I wanted to find the biaxial strain in the (001) plane at which GaAlP2 (P-4m2) has an in-plane stress of 1.31 GPa (tolerance 0.20 GPa), so I ran SevenNet 0.13.0 with SevenNet-0 at several settings. I can't choose the setting freely. The runs can be done at -2, -1, +1 and +2 % and at no other values.

I started at -1 % and got -0.94 GPa. The value so far was too low. Since more stretching needs more tensile stress, I knew which side to go to, and the next run at +2 % gave 1.97 GPa. Following a straight line through the last two results, I expected the target near +1.3 %. So I tried +1 %, the nearest setting, and got 0.96 GPa. I could not find a setting within the tolerance. The target, 1.31 GPa, lies between what I got for +1 % and for +2 %, which are next to each other in the list. +1 % is closer, with 0.96 GPa, and linear interpolation suggests the target would be reached near +1.3 %.